Among 12 crystals of four elements, we seek one with a density of 5.72 g/cm³ within 0.20 g/cm³. The density is calculated for one candidate at a time with PET-MAD-S 1.6 in UPET 0.3.1. For every candidate, the mean atomic mass is available beforehand and is summarized in the table.

```
candidate	mean atomic mass (u)
CdSnBiSb (I2_12_12_1)	140.47
Ga4SbAs2P (R3m)	72.68
Al3GaPN3 (Pm)	27.96
TiPbTeO2 (P4/mmm)	82.93
GaIn2BN4 (P3m1)	45.78
VInS2O2 (Cmmm)	43.65
Ba4CdHgSn2 (R-3m)	137.47
Zn2HgSn3P6 (P-4m2)	72.78
VWCO (R3m)	65.70
CsY2AsC (P4mm)	79.53
NaCuB2Te4 (I422)	77.32
CsLiMoO4 (I-4)	42.83
```

Earlier results for crystals of four elements show that those with a higher mean atomic mass mostly also have a higher density. This tendency guides the choice of candidates.

The first candidate is Zn2HgSn3P6, with a calculated density of 5.12 g/cm³.

The value lies below the target. The next candidate, TiPbTeO2, has a higher mean atomic mass of 82.93 u and gives 7.43 g/cm³.

A linear estimate places the target at a mean atomic mass of about 75.42 u. Among the candidates still available, NaCuB2Te4 (77.32 u) lies nearest and returns 5.78 g/cm³.

Its result meets the target of 5.72 g/cm³, so this is the crystal that was looked for.